This section describes a search among 9 crystals of space group C2 for an effective electron mass of 0.16 mₑ, allowing 0.03 mₑ. Candidates are calculated one at a time with LDA in CP2K.

We begin from the band gap of the candidates, taken from earlier calculations and given in the table that follows.

```json
[
  {"candidate": "Sc3Ga2InN6", "band gap (eV)": 1.56},
  {"candidate": "Si2SnO6", "band gap (eV)": 3.42},
  {"candidate": "Al2BBiO6", "band gap (eV)": 3.33},
  {"candidate": "CaMg5N4", "band gap (eV)": 1.14},
  {"candidate": "Mg8S3O5", "band gap (eV)": 1.09},
  {"candidate": "Al2Ga4SbAs4P", "band gap (eV)": 0.62},
  {"candidate": "Al2Ga2GeSb2Te", "band gap (eV)": 0.65},
  {"candidate": "AlGa2SbAs2", "band gap (eV)": 0.56},
  {"candidate": "V2ZnCdO7", "band gap (eV)": 2.27}
]
```

To guide the choice, we rely on earlier results for crystals of space group C2: in these, a larger band gap is mostly found together with a larger effective electron mass.

1. Our first calculation is for Mg8S3O5, and the result is 0.29 mₑ.
2. To bring the value down, the next candidate is Al2Ga2GeSb2Te, with a smaller band gap, namely 0.65 eV. Its result is 0.14 mₑ.

This value lies within the tolerance of the target, so this crystal is the one we were looking for.